### The pressure that gives NbAu2 (P6/mmm) a chosen maximum zone-centre phonon frequency without LO shift

The target is a maximum zone-centre phonon frequency without LO shift of 196.6 cm⁻¹ for NbAu2 (P6/mmm), within 1.0 cm⁻¹. The setting to vary is pressure. Each run uses PBEsol in the unnamed plane-wave code. The settings at which a calculation may be performed are restricted to 0, 4, 8 and 12 GPa.

Start at 0 GPa. The result is 176.7 cm⁻¹. An end setting was tried first, and the value was too low. The remaining settings all lie on one side of it. Next comes 8 GPa, which gives 190.8 cm⁻¹. A straight line through the last two runs reaches the target at about 11.3 GPa. The nearest available setting is 12 GPa. It gives 197.2 cm⁻¹. This is within the tolerance. The search ends here.